The task is to pick, from 11 films with (110) faces, a crystal whose electron affinity is 1.2 eV, give or take 0.1 eV. Each candidate is calculated in turn with PBEsol, using Quantum ESPRESSO. Before we begin, it helps to look at the band gap of each candidate. The values come from earlier calculations and are shown below.

| candidate | crystal structure | film | band gap (eV) |
|---|---|---|---|
| Ga2AsN(110) | C2/m | 3.4 Å | 0.4 |
| BP(110) | zinc blende | 12.8 Å | 0.3 |
| Cu4SO(110) | P-43m | 6.4 Å | 0.6 |
| GaP(110) | zinc blende | 15.4 Å | 1.0 |
| AlGaO3(110) | C2/m | 8.7 Å | 2.7 |
| RbK2Cl3(110) | I4/mmm | 12.7 Å | 4.9 |
| Ba2YNbO6(110) | Fm-3m | 11.9 Å | 2.6 |
| Cd3Te2Se(110) | – | 14 Å, Se at the surface | 1.0 |
| LiAgTe(110) | half-Heusler | 6.9 Å | 0.7 |
| GaB2As3(110) | Cmc2_1 | 10.7 Å | 0.8 |
| Mg3BN3(110) | P4/mmm | 4.4 Å | 1.0 |

Among films with (110) faces, a larger band gap mostly goes together with a smaller electron affinity, as earlier results show. This gives us a useful hint for choosing the next candidate.

1. We start with LiAgTe(110), whose electron affinity comes out as 3.6 eV.
2. The result is above the target. Moving to a larger band gap leads to AlGaO3(110), whose band gap is 2.7 eV. The calculation gives 4.1 eV.
3. The result for AlGaO3(110) moved away from the target, against the rule of thumb. So the band gap is not all that matters here. We continue the search. To bring the value down, a crystal with a larger band gap is needed. RbK2Cl3(110), with a band gap of 4.9 eV, gives 1.2 eV.

This falls within the tolerance, so the search is complete after three runs, and this crystal is our answer.